Setting the density of ScNi (CsCl type) by adjustment of the pressure

We seek the pressure at which ScNi (CsCl type) attains a density of 5.979 g/cm³, within 0.020 g/cm³, using PBEsol calculations in VASP 6.6.1. Calculations are, however, available only at 0, 4, 8 and 12 GPa, so the answer must be drawn from these settings alone.

At 0 GPa, the calculation yields 5.644 g/cm³.

It is known that pressure raises the density. As the result obtained so far is too low, the search moves accordingly to 4 GPa, where the value is 5.822 g/cm³.

Drawing a straight line through the two most recent results, one expects the target at roughly 7.5 GPa. At 8 GPa, the nearest available setting, the value is 5.987 g/cm³.

With the target met to within the tolerance, nothing further is required.